The question: which of 10 crystals that contain calcium has a band gap of 2.2 eV, within 0.1 eV? We calculate the band gap with PBEsol in VASP, one candidate at a time.

The table lists the formation energy of each candidate, as known from earlier calculations.

```json
[
  {"candidate": "Ca2SbCl (P3m1)", "formation energy (eV/atom)": -1.4791},
  {"candidate": "Ca2Sn (P6_3/mmc)", "formation energy (eV/atom)": -0.6949},
  {"candidate": "Ca6As2I3Br3 (P-4m2)", "formation energy (eV/atom)": -1.7279},
  {"candidate": "CaLiTl2 (F-43m)", "formation energy (eV/atom)": -0.2531},
  {"candidate": "CaBe3O4 (P-62c)", "formation energy (eV/atom)": -2.8166},
  {"candidate": "BaCa3Pd2O6 (C2)", "formation energy (eV/atom)": -2.1486},
  {"candidate": "Ca2ZrTiO6 (I4/m)", "formation energy (eV/atom)": -3.3018},
  {"candidate": "CaZrHfPbO6 (F-43m)", "formation energy (eV/atom)": -2.9337},
  {"candidate": "Ca2MgWO6 (P2_1/c)", "formation energy (eV/atom)": -2.8693},
  {"candidate": "Ca3AsF3 (Pm-3m)", "formation energy (eV/atom)": -2.5725}
]
```

Earlier results give a guide for crystals that contain calcium: when the formation energy is higher, the band gap is mostly smaller. First up is CaZrHfPbO6, with a band gap of 3.0 eV. Above the target, so we choose BaCa3Pd2O6, whose formation energy of -2.1486 eV/atom is higher, and obtain 0.5 eV. By a linear estimate, the target should sit at a formation energy near -2.6825 eV/atom. So we try Ca3AsF3, whose formation energy of -2.5725 eV/atom is closest, and obtain 2.2 eV. This crystal meets the target, and we stop after three runs.